# Finding the biaxial strain in the (10-10) plane that gives GaB4N5 (R3m) the wanted mean nearest-neighbour distance

The aim is to locate the biaxial strain in the (10-10) plane for which GaB4N5 (R3m) has a mean nearest-neighbour distance of 1.574 Å, accurate to 0.001 Å, and tblite calculations at the GFN1-xTB level serve this purpose. In practice this question can only be addressed at -1, 0, +1 and +2 %, since these are the only settings at which runs are possible.

At +2 %, the initial calculation yields 1.601 Å. The result so far was too high, and since stretching a crystal usually moves its atoms apart, the next run used 0 %, which gave 1.584 Å. Drawing a straight line through the last two points suggests roughly −1.2 %, so the run is made at the nearest setting, −1 %, which yields 1.574 Å. Since this meets the target of 1.574 Å within the tolerance, the search ended here, having required three runs in all.

The following table gathers all of the runs just described, kept in their original sequence.

```
strain (%)  mean nearest-neighbour distance (Å)
2                                         1.601
0                                         1.584
−1                                        1.574
```